**Finding the pressure that gives Cu2O (Pn-3m) a chosen minimum optical phonon frequency**

The question is at which pressure the minimum optical phonon frequency of Cu2O (Pn-3m) reaches 49.8 cm⁻¹, within 0.9 cm⁻¹. Calculations with PBEsol in Quantum ESPRESSO 7.5 are used to answer it. Runs can be carried out at 0, 5, 10, 15 and 20 GPa, and at no other setting.

The initial run is made at 0 GPa and gives 68.1 cm⁻¹. The opening run, at an outermost setting, returned a value above the target. All remaining candidates lie on one side of it. The search continues with 5 GPa, which gives 64.4 cm⁻¹.

A linear estimate based on the two most recent runs gives about 24.7 GPa. The nearest setting available is 20 GPa, and the result there is 50.4 cm⁻¹. This result is within the tolerance. No further run is needed.

All runs discussed so far are collected in the following table, in the order of their execution.

| pressure (GPa) | min. optical phonon at Γ (cm⁻¹) |
|---|---|
| 0 | 68.1 |
| 5 | 64.4 |
| 20 | 50.4 |